# Ionisation energy search among films with (110) faces

Candidates: 12 films with (110) faces. Target ionisation energy 4.926 eV ± 0.200 eV. One calculation per candidate, HSE06@PBE, GPAW. Input structures: relaxed with PBE.

Earlier calculations give the following band gap for the candidates.

```
candidate	crystal structure	film	band gap (eV)
LiBO2(110)	I-42d	4.5 Å	6.66
K2SiF6(110)	Fm-3m	5.8 Å	8.80
NaAgCl2(110)	–	8 Å, Ag at the surface	3.73
SiGe(110)	zinc blende	7.9 Å, H-capped	1.87
BN(110)	zinc blende	9.0 Å	3.78
MgSnP2(110)	I-42d	8.4 Å	1.80
MgHfN2(110)	I-42d	3.4 Å	2.36
Cd2As2O7(110)	C2/m	5.6 Å	3.63
ZnO(110)	zinc blende	4.9 Å	3.13
SiO2(110)	C222_1	13.1 Å	3.46
LiInTe2(110)	I-42d	11.5 Å	2.36
GaN(110)	zinc blende	6.4 Å	2.62
```

Previous results for films with (110) faces: larger band gap, mostly higher ionisation energy. Used to order the candidates. First candidate: K2SiF6(110). Ionisation energy: 10.068 eV. Above target, so smaller band gap next: SiGe(110), band gap 1.87 eV, gives 4.952 eV. This is the crystal sought. Search closed.